At which share of Li replaced by Na does the band gap of LiNbO3 (R3c) come to 3.92 eV, within 0.04 eV? rSCAN calculations in VASP were used to find out. All calculations used structures previously relaxed at the PBEsol level. The calculations could be set up at 0, 25, 50, 75 and 100 % and at no other settings.

The search started at 50 %, which gave 3.55 eV. This was too low. With only one run, the direction was not yet known, so a second run was made at 25 %. It gave 3.70 eV.

The step had not gone far enough. Going on to 0 % gave 3.90 eV. This was within the tolerance, and the search ended after three runs.